Calculations with PBE in the unnamed plane-wave code are used to answer one question: at which biaxial strain in the (001) plane does CsAgAuCl3 (Ama2) reach a density of 4.13 g/cm³, within 0.01 g/cm³? Only a fixed set of settings can be run: 0, +1.2, +2.4 and +3.6 %.

The first run, at 0 %, gives 4.31 g/cm³. Here the result is too high. Since stretching a crystal usually lowers its density, we can tell where to look rather than guess. The next run uses +1.2 %, and it yields 4.22 g/cm³.

Drawing a straight line through the last two results, we expect the target near +2.4 %. We run at +2.4 %, the closest setting available, and obtain 4.13 g/cm³. At +2.4 % we obtain 4.13 g/cm³, and the target is met. In total the search took three runs.

The table below lists every run described above, in the order in which it was made.

| strain (%) | density (g/cm³) |
|---|---|
| 0 | 4.31 |
| 1.2 | 4.22 |
| 2.4 | 4.13 |